Our target is a defect formation energy of 0.91 eV, with a tolerance of 0.20 eV. The candidates are 15 point defects in crystals that contain ruthenium. We compute their defect formation energies one by one with PBE in VASP 6.6.1.

Earlier calculations provide one number per candidate, the maximum shift of a host atom. The table shows them.

| candidate | crystal structure | defect | max. shift of a host atom (Å) |
|---|---|---|---|
| IrRuMo2O8 | Cmmm | O vacancy (next to 1 Ir and 2 Mo), cell of 23 atoms | 0.545 |
| RuMoP | P-62m | P vacancy (9-fold site), cell of 26 atoms | 0.381 |
| Al2CuRu | P4/mmm | C interstitial, cell of 33 atoms | 0.353 |
| LiGa4Ru | P4/mmm | Li vacancy, cell of 23 atoms | 0.089 |
| NiRuSi2 | Pmn2_1 | Ru-on-Ni antisite, cell of 32 atoms | 0.114 |
| RuTeSe | Pmn2_1 | Se interstitial, cell of 25 atoms | 1.231 |
| LiZn2Ru | Heusler | Ru-on-Li antisite, cell of 32 atoms | 0.029 |
| TaRuN | P4/nmm | Ta-on-Ru antisite, cell of 24 atoms | 0.135 |
| NbRu3O8 | Cmmm | Ru vacancy (site 2 of 2), cell of 23 atoms | 0.218 |
| TaNb2Ru9 | P4/mmm | Ta-on-Nb antisite, cell of 24 atoms | 0.005 |
| Ru3WO8 | P2/m | C interstitial, cell of 25 atoms | 1.092 |
| Ru4Si3Ge | R3 | Ru-on-Ge antisite, cell of 32 atoms | 0.238 |
| Al6Cu2Ru | P-3m1 | Ru vacancy, cell of 35 atoms | 0.062 |
| LaRu2P2 | I4/mmm | P vacancy, cell of 24 atoms | 0.076 |
| RuSi | P2_13 | Ru vacancy, cell of 31 atoms | 0.174 |

Earlier results give us a guide for point defects in crystals that contain ruthenium. The maximum shift of a host atom and the defect formation energy mostly rise together in them. So a larger maximum shift of a host atom points to a higher defect formation energy.

A first calculation for the Se interstitial in RuTeSe yields a defect formation energy of 3.94 eV. Too high. Next comes the O vacancy in IrRuMo2O8, with a smaller maximum shift of a host atom of 0.545 Å. It yields 4.07 eV. This is unexpected. The result for the O vacancy in IrRuMo2O8 is further from the target, although its maximum shift of a host atom pointed the other way. Other factors besides the maximum shift of a host atom must matter. We carry on. We are above the target. We therefore move to a smaller maximum shift of a host atom. The candidate the Ru-on-Li antisite in LiZn2Ru has 0.029 Å and gives 0.93 eV. The tolerance is met. We have found the crystal after three runs.